**Finding the pressure that gives ScAuSn (half-Heusler) a set minimum optical phonon frequency**

Question: at which pressure does the minimum optical phonon frequency of ScAuSn (half-Heusler) reach 161.99 cm⁻¹, within 0.80 cm⁻¹? Answered with PBEsol calculations in Quantum ESPRESSO. The available settings are 0, 1.5, 3 and 6 GPa, and no runs can be made at other values.

The first run, at 1.5 GPa, gives 157.65 cm⁻¹.
Below target. To find the direction, a second run at 6 GPa: 168.92 cm⁻¹.
On a straight line through the last two runs, the target falls at about 3.2 GPa. The run at 3 GPa, closest to that, gives 161.52 cm⁻¹.
This is within the tolerance, so the search ends.